At what biaxial strain in the (001) plane does the density of CaPd2Ge2 (I4/mmm) come to 6.809 g/cm³, within 0.010 g/cm³? Calculations with PBE in CP2K 2026.2 answer this. Results are available solely for -1.5, 0, +1.5 and +3 %.

Run one, at 0 %, gives 6.727 g/cm³.
The value so far is too low. Since stretching a crystal usually lowers its density, the next run uses −1.5 %, which gives 6.809 g/cm³.
The result matches the target of 6.809 g/cm³ within the tolerance, so the search ends after two runs.